The task was to determine at which biaxial strain in the (0001) plane YB2 (P6/mmm) has a Fermi velocity of 6.015 ×10⁵ m/s to within 0.010 ×10⁵ m/s. I answered it with PBE runs in CP2K. Only the settings -2, -1, 0, +1 and +2 % are open to me for calculations.

Starting point: 0 %, result 6.071 ×10⁵ m/s. With the value too high and only one run done, I chose +1 % as a probe. It gave 6.082 ×10⁵ m/s. Since the value moved away from the target, I went to -1 % on the opposite side and obtained 6.048 ×10⁵ m/s. From a straight line through the last two runs I expected the target near -2.9 %. The run at -2 %, the nearest setting, gave 5.995 ×10⁵ m/s. I found no setting that gives 6.015 ×10⁵ m/s within the tolerance. The settings -2 % and -1 % are adjacent, and their results lie on either side of the target without reaching it. Of the two, -2 % comes closest with 5.995 ×10⁵ m/s. Interpolating linearly, the target would be reached at about -1.6 %.